Task: find the biaxial strain in the (110) plane at which PbO2 (rutile) has a volume per atom of 14.309 Å³, within 0.020 Å³. The runs use r2SCAN in VASP. Runs are possible only at -0.5, 0, +0.5 and +1 %.

Start at 0 %. The result is 14.183 Å³.

The current value is too low. Physics tells us that stretching a crystal usually gives it more volume. This points to +1 %, which gives 14.409 Å³.

From the last two runs, a straight line puts the target at about +0.56 %. The nearest setting is +0.5 %. There we get 14.296 Å³.

The result is close enough to 14.309 Å³. The search ends after three runs.